The task is to find, among 9 crystals that contain manganese, a crystal with a volume per atom of 8.56 Å³, to within 0.30 Å³, calculating one candidate at a time with PBE+U in SIESTA 5.4.2.

Here is the mean atomic mass for each candidate, known before we start:

| candidate | structure | mean atomic mass (u) |
|---|---|---|
| CsRbMnHgF6 | P4_2/mmc | 58.79 |
| CsKMnF6 | F-43m | 37.88 |
| MnCoO3 | R-3 | 32.37 |
| CsNaMnF6 | F-43m | 36.09 |
| MnHO2 | P2_1/c | 21.99 |
| MnNiF4 | Cmmm | 31.60 |
| MnCO3 | R-3c | 22.99 |
| MnSO4 | Cmcm | 25.17 |
| BaSrMnSnO6 | P3m1 | 49.46 |

What guides the choice is a trend in earlier results for crystals that contain manganese: where the mean atomic mass is higher, the volume per atom is mostly larger too.

The first candidate is MnCoO3, with a volume per atom of 10.04 Å³. The result is too high, so a crystal with a lower mean atomic mass comes next: MnSO4, with a mean atomic mass of 25.17 u. It gives 12.31 Å³. The rule of thumb let us down with MnSO4, whose result moved away from the target. The mean atomic mass is only part of the picture, and we continue. We're above the target, so we pick MnHO2, whose mean atomic mass of 21.99 u is lower. That gives 8.74 Å³. So MnHO2 is our answer, at 8.74 Å³ against a target of 8.56 Å³, found in three runs.